Target: an effective electron mass of 0.780 mₑ, within 0.030 mₑ. Candidates: 16 crystals that contain aluminium. I calculate them one by one with PBEsol, in ABINIT 10.8.3.

Each candidate's band gap, taken from earlier calculations, is shown below.

```
candidate           band gap (eV)
AlGa3S6 (R3)                 1.08
Al2InSb2As (I-4m2)           0.34
ScAlIn2N4 (P2/m)             0.94
AlGaInAs3 (Imm2)             0.44
Al2BP3 (P3m1)                0.83
AlGaIn6P8 (Pm)               0.73
AlSb (zinc blende)           1.14
Al2CuAgSe4 (I-4)             0.90
AlInAs2 (P3m1)               0.42
Al3InB2P6 (Cm)               0.31
Al2Ga2SnO8 (C2/m)            2.71
Al4SbAs3 (I-42m)             1.03
YAlO3 (Imma)                 4.37
AlGaIn3P5 (Imm2)             1.07
AlCuO2 (R-3m)                1.93
AlIn3N4 (R-3m)               0.81
```

I rely on a trend seen in earlier results for crystals that contain aluminium: a larger band gap usually means a larger effective electron mass.

First candidate: AlInAs2. Result: 0.043 mₑ.

That is below the target. Next is YAlO3, with a larger band gap of 4.37 eV. Result: 0.782 mₑ.

That is the crystal sought. I needed two runs to find it.